**Mean nearest-neighbour distance among crystals of space group Pmm2**

Among 11 crystals of space group Pmm2, the target is a mean nearest-neighbour distance of 2.7018 Å to within 0.0300 Å. Calculations use LDA in VASP 6.6.1 and treat one candidate at a time. Known values of mean atomic mass for all candidates:

```
candidate,mean atomic mass (u)
ZrHf3Si4,92.4
TaNbNi12Mo2,73.1
Ni3Cu3Sn2,75.5
YSc2InN4,43.7
ScNbPb2O6,64.8
La2ScV,93.4
Ga2In2SbAs3,89.5
Zr3NbO8,41.2
Si3GeSn4,79.0
ZrTiTa2Si4,76.7
ZrHf2TiO8,52.0
```

Earlier results show a trend for crystals of space group Pmm2. Those whose mean atomic mass is higher mostly have a larger mean nearest-neighbour distance, and this guides the selection. The search begins with ZrHf2TiO8, which gives 1.9898 Å. To bring the value up, ZrHf3Si4 is chosen for its higher mean atomic mass of 92.4 u. It yields 2.6978 Å. The search therefore ends: this is the crystal sought.